The aim here is to find the biaxial strain in the (0001) plane at which ZrRuN2 (R-3m) attains a strain normal to the plane of 1.32 %, to within 0.20 %. The answer comes from calculations with PBE, run in VASP. Calculations are available only at the following settings: -2, -1, +1 and +2 %.

A first calculation at +1 % yields −0.78 %. It is well established that a crystal that is stretched in a plane usually gets thinner across it. As the current result was too low, the setting −2 % was the sensible next choice, and it returned 1.65 %. With the target enclosed by the runs at −2 % and +1 %, the search continues at −1 % and obtains 0.81 %. The target of 1.32 % lies between the results for −2 % and −1 %, two settings that sit next to each other, and both fall outside the tolerance. The better of them is −2 %, with 1.65 %. Were a setting between them available, linear interpolation indicates it would lie near −1.6 %.

All runs mentioned in the preceding account appear in the table below, listed in the order in which they were performed.

| strain (%) | normal strain (%) |
|---|---|
| 1 | −0.78 |
| −2 | 1.65 |
| −1 | 0.81 |